The search is among 10 crystals that contain aluminium. The target is a minimum direct gap of 2.82 eV, within 0.10 eV. Calculations are made singly, with PBEsol in SIESTA 5.4.2.

The candidates are listed below, with their known mean atomic mass.

| candidate | structure | mean atomic mass (u) |
|---|---|---|
| ScAlGa2N4 | Pm | 33.4 |
| AlGaO3 | I4/mcm | 28.9 |
| Al2AsN | Cm | 35.7 |
| KAlO2 | Fd-3m | 24.5 |
| AlGa2As2P | I-4m2 | 57.9 |
| Al3InN4 | I4/mmm | 31.5 |
| AlGa4SbAs4 | Imm2 | 72.7 |
| LiAlO2 | I4_1/amd | 16.5 |
| AlIn2N3 | P6_3mc | 49.8 |
| GaAl3N4 | C2/m | 25.8 |

Among crystals that contain aluminium, a higher mean atomic mass has mostly been found together with a smaller minimum direct gap. The choice of candidates is guided by this. A first calculation is made for LiAlO2. It gives 6.09 eV. Too high a value is found. Next comes AlIn2N3, whose mean atomic mass is higher, at 49.8 u. The result is 0.48 eV. A linear estimate points to a mean atomic mass of about 35.9 u. Among the remaining crystals, Al2AsN is closest (35.7 u). For it, 1.64 eV is found. By a linear estimate, a mean atomic mass of about 21.4 u is needed. The closest remaining candidate is KAlO2 (24.5 u). The result is 2.93 eV. From a straight line through the last two results, about 25.5 u is expected for the mean atomic mass. GaAl3N4 is nearest among those left, with 25.8 u. It gives 2.89 eV. The target of 2.82 eV is met by this crystal. The search stops here.